**Pressure as a means of setting the lattice parameter a of AlCuAg (P3m1)**

At which pressure does the lattice parameter a of AlCuAg (P3m1) attain 2.7993 Å, within a tolerance of 0.0030 Å? This question is addressed by EAM calculations in LAMMPS 22 Jul 2025. Calculations could be carried out only at 0, 3, 6 and 9 GPa.

An initial calculation at 6 GPa yields 2.7563 Å. The current value is too low. As pressure usually shortens the lattice parameters, the appropriate next setting is 3 GPa, for which the calculation returned 2.7774 Å. A linear estimate based on the last two runs places the target near −0.1 GPa. The closest available setting is 0 GPa, which yields 2.7997 Å. With this result inside the tolerance, the search is complete after three runs in total.